Question: at which biaxial strain in the (100) plane does the mean nearest-neighbour distance of AlGaIn2As4 (Pmm2) reach 2.5716 Å, within 0.0009 Å? The answer is obtained from PET-OMat-S calculations in UPET 0.3.1. Calculations are available only at 0, +0.5, +1 and +1.5 %.

Run 1: 0 %, result 2.5633 Å. It is known that stretching a crystal usually moves its atoms apart. As the value so far is too low, the search continued with +0.5 %. The result was 2.5686 Å. A straight line through the last two results puts the target near +0.78 %. At +1 %, the nearest setting available, the value is 2.5733 Å. No setting meets the tolerance. The neighbouring settings +0.5 % and +1 % bracket the target 2.5716 Å, but neither result is close enough. The closest is +1 %, with 2.5733 Å. Linear interpolation between the two results reaches the target at about +0.82 %.